Finding the strain along [0001] under uniaxial stress that gives BaTiO3 (R3m) a chosen band gap

This search uses LDA in Elk to find the strain along [0001] under uniaxial stress at which BaTiO3 (R3m) reaches a band gap of 2.49 eV within 0.01 eV. Before these calculations, the structures had been relaxed with another method, PBE. Keep in mind that the search is limited to the settings -1.5, -1, -0.5 and 0 %, because runs can only be carried out at these.

We begin at 0 % and obtain 2.53 eV.

We started at the edge of the range of settings. That result was too high, which left only the settings on one side as candidates. Of these, −0.5 % came next, with a result of 2.49 eV.

This result meets the target within the tolerance, so we stopped the search at this point.